**Searching crystals that contain silicon for a target mean nearest-neighbour distance**

Which of these 9 crystals that contain silicon comes to a mean nearest-neighbour distance of 3.2964 Å, within 0.0300 Å? Each is calculated in turn with r2SCAN using the unnamed code.

The candidates and their known mean atomic masses are as follows.

```
candidate	mean atomic mass (u)
ZrHfSi2O8 (Cmmm)	37.82
TiMoSiC (P6_3mc)	45.98
NbMoSiC (P-6m2)	57.24
NiPdSi2 (P2_1/m)	55.32
Cd2SiGeO6 (R3)	42.15
Ba3SiSe (P3m1)	103.81
PdIrSiGe (Pm)	99.84
HfVSiC (P4/mmm)	67.38
TiSiGe (F222)	49.53
```

Among crystals that contain silicon, a higher mean atomic mass has mostly gone with a larger mean nearest-neighbour distance in earlier results, and the search uses this.

1. First comes TiSiGe, whose mean nearest-neighbour distance is 2.5776 Å.
2. The last value is too low. A higher mean atomic mass points to PdIrSiGe, at 99.84 u, which gives 2.4384 Å.
3. The calculation for PdIrSiGe moved away from the target. The mean atomic mass is therefore not the only guide, but the search goes on. To raise the result, we choose Ba3SiSe, whose mean atomic mass of 103.81 u is higher. The calculation gives 3.2966 Å.

The search stops here, since this crystal meets the requirement. It took three runs.